**Selection of a crystal by maximum zone-centre phonon frequency without LO shift from crystals that contain aluminium**

Among 9 crystals that contain aluminium, a crystal with a maximum zone-centre phonon frequency without LO shift of 307.0 cm⁻¹, within 20.0 cm⁻¹, was sought. Candidates were calculated one after another with PBE in the unnamed code.

The following table gives the mean nearest-neighbour distance of the candidates, as found in earlier calculations.

```
candidate	structure	mean nearest-neighbour distance (Å)
Cs2AlCuI6	Fm-3m	3.095
Al2B3P2N3	Cm	1.719
AlIn2As2N	Imm2	2.352
AlGaO3	cubic perovskite	1.990
ScAl2In3N6	P31m	1.999
GaAlSb2	Pmn2_1	2.690
Al2GaInN4	P3m1	1.947
MgAl	R-3m	2.990
Li5Al4	P-3m1	2.726
```

The choice of candidates followed earlier results for crystals that contain aluminium, in which a larger mean nearest-neighbour distance mostly came with a lower maximum zone-centre phonon frequency without LO shift. Al2GaInN4 was calculated first and gave 782.5 cm⁻¹. This was too high, so a crystal with a larger mean nearest-neighbour distance came next: GaAlSb2, with 2.690 Å. It gave 312.7 cm⁻¹. The result matched the target of 307.0 cm⁻¹ within the tolerance, so this crystal was the one sought.